Task: find the strain along [010] under uniaxial stress that brings the transverse strain of BaSrHfSnO6 (Pmmm) to 0.429 % (tolerance 0.040 %). Method: r2SCAN, program: the unnamed code. Runs can be carried out at -1.6, -0.8, +0.8 and +1.6 % and at no other setting.

Starting at +0.8 % gives -0.197 %.

The value so far is too low. Since a crystal that is stretched in one direction usually shrinks across it, the next run uses -1.6 %. It gives 0.412 %. The result lies within the tolerance, and the search stops here, after two runs.